Calculations with LDA, carried out in FLEUR, are used to find the pressure at which AlSb (zinc blende) has a minimum direct gap of 1.56 eV, to within 0.04 eV. The crystal structures had previously been relaxed with PBEsol. At settings other than 0, 2, 4 and 6 GPa, no runs could be done.

The calculation at 0 GPa serves as a starting point and gives 1.31 eV.

The first run was made at one end of the available range of settings, and its value was too low. Only settings on one side therefore remain, and the next run, at 2 GPa, gives 1.57 eV.

This result is close enough to the target of 1.56 eV, so the search stops here, after two runs in total.